**Control of the pressure to set the density of LiCoO2 (R-3m)**

The target is a density of 5.09 g/cm³ ± 0.01 g/cm³ for LiCoO2 (R-3m). The pressure is varied and each setting is evaluated with PBE+U in SIESTA. Calculations are available only at the following settings: 0, 1.5, 3 and 6 GPa.

The first setting, 0 GPa, yields 4.90 g/cm³. It is known that pressure raises the density. As the value so far is too low, the search moves to 1.5 GPa, which gives 4.95 g/cm³. Taking the last two results as linear gives about 5.7 GPa for the target. The nearest available setting is 6 GPa, with 5.09 g/cm³. This meets the target of 5.09 g/cm³ within tolerance, and the search stops.